This brief looks among 11 crystals of space group P3m1 for one with a minimum direct gap of 0.80 eV, with a tolerance of 0.05 eV. Runs use r2SCAN in the unnamed code, one candidate at a time. Structures had been relaxed with PBE prior to these runs. Below, I list the known mean atomic mass of every candidate.

```
candidate   mean atomic mass (u)
TiSiC2                     24.99
HfSiC2                     57.65
LiGaInCuO4                 39.88
HfNbCrN3                   60.90
Zn3CdS4                    54.60
ZrSiC2                     35.83
AlIn2Sb3                  103.65
MgZn4CdO6                  41.19
Cd3TeS2                    88.16
CdHgS2                     94.28
MgZnCd2O4                  47.31
```

Within crystals of space group P3m1, earlier results link a higher mean atomic mass to a smaller minimum direct gap in most cases. I let this steer the search.

First, TiSiC2: 1.66 eV. Above the target, so the next candidate should have a higher mean atomic mass. HfNbCrN3, at 60.90 u, gives 0.44 eV. A linear estimate places the target at about 50.30 u in mean atomic mass. Among the remaining crystals, MgZnCd2O4 (47.31 u) is nearest. Its result is 0.79 eV. It matches the target of 0.80 eV, and I stop after three runs.